To determine which of 10 crystals that contain carbon has a bulk modulus of 248 GPa (tolerance 3 GPa), successive PET-OMat-S calculations were performed in UPET 0.3.1, one candidate at a time.

Earlier calculations provide the formation energy of each candidate. These are collected in the following table.

```
candidate,structure,formation energy (eV/atom)
TiNbWC2,R3m,-0.503
Zr6CN5,P2/m,-1.690
Ta3NbC4,Cmmm,-0.615
TiVWC2,R3m,-0.488
ZrTiWC2,R3m,-0.596
VAlC2,P3m1,0.144
Zr2NbCN2,Immm,-1.322
Ti4AlCN4,R3m,-1.404
VSnBC,P3m1,0.245
Mg2MnNi4RhC2,I4/mmm,-0.174
```

For crystals that contain carbon, previous calculations indicate that those with a higher formation energy mostly have a lower bulk modulus, and the next candidate was chosen on this basis. We began with Mg2MnNi4RhC2, for which the bulk modulus was calculated to be 169 GPa. Since the value was too low, Zr2NbCN2 was calculated next, its formation energy of -1.322 eV/atom being lower. The result was 249 GPa. This crystal thus satisfies the target of 248 GPa and concludes the search.